# Finding the thickness of a film with (100) faces that gives BSbO4 (I-4) a chosen electron affinity

The task was to set the thickness of a film with (100) faces so that BSbO4 (I-4) had an electron affinity of 3.22 eV, within 0.06 eV. Calculations with LDA in GPAW 26.7.0 answered it. A prior relaxation with r2SCAN supplied the crystal structures. Runs were possible only at 4.8, 7.2, 9.6 and 12 Å.

First we tried 9.6 Å. That gave 4.33 eV. The value lay above the target. One run could not tell us which way to move. At 4.8 Å, we got 3.25 eV. That met the tolerance. The search was over after two runs.